### Lattice parameter a of Ag (fcc) as a function of share of Ag replaced by Pt

For Ag (fcc), we searched for the share of Ag replaced by Pt at which the lattice parameter a equals 4.076 Å to within 0.003 Å, using EAM as implemented in LAMMPS. Only the settings 0, 3.7, 6.25 and 12.5 % are accessible in these calculations.

Starting at 6.25 %, we obtain 4.068 Å. The result is too low, but with only one point the direction of change is unknown. A second run at 12.5 % gives 4.037 Å. The linear estimate based on the last two runs is about 4.6 %. At 3.7 %, the nearest setting available, the result is 4.077 Å. With this, the target of 4.076 Å is met within the tolerance, and the search is finished after three runs.